The band gap across crystals of three elements and a match to the target

The question was which of these 8 crystals of three elements reaches a band gap of 4.768 eV, give or take 0.200 eV. I worked through them one by one with HSE06 in VASP.

Earlier calculations give the formation energy for each candidate, as follows:

```
candidate,formation energy (eV/atom)
Pb2SeS (P-3m1),-0.5786
ZrCdO3 (R-3),-2.6004
Zr3SnO8 (I-42m),-3.1165
CsZnSb (P-6m2),-0.4708
BaTiSe3 (cubic perovskite),-1.5893
TlPbBr3 (R-3c),-1.0147
CdSnO3 (R-3),-1.4938
VCuO3 (R-3),-1.7772
```

I chose with one rule in mind: for crystals of three elements, earlier results show the formation energy and the band gap mostly move in opposite directions, so a higher formation energy points to a smaller band gap.

I began with VCuO3 and found a band gap of 1.693 eV. Too low. Next I took Zr3SnO8, whose formation energy is lower (-3.1165 eV/atom), and got 5.632 eV. A straight line through the last two results puts the target at a formation energy of about -2.8227 eV/atom. Of the crystals left, ZrCdO3 comes nearest (-2.6004 eV/atom), and it gave 4.769 eV. So this one fits, and I did not need to look further.